The task is to find the biaxial strain in the (100) plane at which In2Cd3SiO8 (Cm) has a density of 6.268 g/cm³, to within 0.010 g/cm³. The calculations use PBE in VASP. The calculations can be set up for the following settings and no others: -2, -1, 0, +1 and +2 %.

The search begins at 0 %, with a result of 6.239 g/cm³. So far the result is too low. We know that stretching a crystal usually lowers its density. This points to -2 % as the next setting, which gives 6.382 g/cm³.

The results at -2 % and 0 % lie on either side of the target. The run at -1 %, between them, yields 6.309 g/cm³. Both neighbouring settings, -1 % and 0 %, miss the tolerance, although the target of 6.268 g/cm³ lies between their results. The search therefore reports 0 % as the closest, with 6.239 g/cm³. Interpolating linearly between the two results gives an estimate of about -0.4 %.